### Searching crystals that contain nickel for a given Fermi velocity

So we have 13 crystals that contain nickel to pick from. Target Fermi velocity: 7.511 ×10⁵ m/s, tolerance 0.200 ×10⁵ m/s. Calculations are WC in SIESTA, one crystal at a time. Earlier calculations gave the volume per atom for every candidate. The table lists them.

\begin{tabular}{lrr}
\hline
candidate & structure & volume per atom (Å³) \\
\hline
NiSi2 & fluorite & 13.2 \\
ZnNi & R-3m & 11.6 \\
CoNi2 & P-3m1 & 10.4 \\
NiPd & R-3m & 12.8 \\
FeCoNiPd & Pmmm & 11.9 \\
InNiAuSn & P3m1 & 19.3 \\
NiO & rock salt & 8.9 \\
FeNi3 & Cu3Au type & 10.6 \\
ZnNi & CsCl type & 11.5 \\
MnFeCoNi & Pmmm & 10.5 \\
NiRu & R-3m & 12.1 \\
NiCuSb2 & P-3m1 & 18.1 \\
CoNi & R-3m & 10.4 \\
\hline
\end{tabular}

Earlier results for crystals that contain nickel show a pattern. Those with a larger volume per atom mostly have a higher Fermi velocity. We use that to pick the next candidate.

The first run is NiO, and it gives 3.388 ×10⁵ m/s. The value is too low, so we move to a larger volume per atom. We take NiCuSb2 (18.1 Å³) and get 7.226 ×10⁵ m/s. From the last two points, a straight line gives a volume per atom of roughly 18.8 Å³. InNiAuSn is closest among the rest, at 19.3 Å³. We get 7.388 ×10⁵ m/s. So this is the crystal we were looking for.